## A worked search: matching a target substitution energy among point defects in crystals that contain aluminium

Which of 13 point defects in crystals that contain aluminium has a substitution energy of 2.2 eV, within 0.2 eV? We calculate the substitution energy with PBE+D3(BJ) in VASP, one candidate at a time.

Here is the change in volume per atom for each candidate, as found in earlier calculations.

```
candidate       crystal structure                      defect  change in volume (%)
Al2B2AsPN2                  P-6m2  Te-doped, cell of 32 atoms                   0.6
Al4Se3S                      P3m1  As-doped, cell of 32 atoms                   0.0
Li2AlInS4                     I-4  Ga-doped, cell of 32 atoms                  -1.7
Al3InO6                        R3  Ge-doped, cell of 40 atoms                   1.8
Al3Ga5Se8                    P3m1  Sn-doped, cell of 48 atoms                   0.5
GaAlAs2                     P-4m2  Cd-doped, cell of 32 atoms                   1.2
Al4SeS3                      P3m1  Cl-doped, cell of 32 atoms                  -1.2
Al2Cu2Bi2S3Cl8             P6_3/m  Sb-doped, cell of 34 atoms                  -0.6
Al3NO3                       R-3m   C-doped, cell of 28 atoms                   1.4
Al8Se7S                      P3m1  As-doped, cell of 64 atoms                  -0.3
Al3AsP2                      P3m1  Se-doped, cell of 48 atoms                   0.5
Al2GaB3P3N3                 P-62m  Si-doped, cell of 36 atoms                  -3.7
Al4Te2SeS                    P3m1  Sn-doped, cell of 32 atoms                   0.8
```

When we look at earlier results for point defects in crystals that contain aluminium, a larger change in volume per atom tends to go with a higher substitution energy. That gives us a sensible way to choose.

First up is C-doped Al3NO3, for which we obtain 5.0 eV. The result is above the target. Following the rule of thumb, we move to a smaller change in volume per atom and choose Cl-doped Al4SeS3 (-1.2 %), which gives 0.2 eV. A linear estimate from the last two results suggests a change in volume per atom of about -0.1 %. Among the crystals still left, As-doped Al4Se3S is nearest, at 0.0 %. Its result is 2.2 eV. We are now close enough to the target of 2.2 eV, and this crystal is the one we wanted.